For Ag2PdO2 (Immm), we look for the pressure that gives a mean nearest-neighbour distance of 2.135 Å within 0.001 Å, using r2SCAN calculations in VASP. We restrict the calculations to the settings 0, 2, 4 and 8 GPa, since the setup admits no others.

We begin with a run at 8 GPa. It gives 2.122 Å. So far the value is too low. We know that pressure usually brings the atoms closer together. The next run therefore uses 4 GPa and returns 2.131 Å. From a linear estimate through the last two points, the target lies at about 2.2 GPa. At the nearest setting, 2 GPa, we find 2.135 Å. The value falls within the tolerance. We stop the search.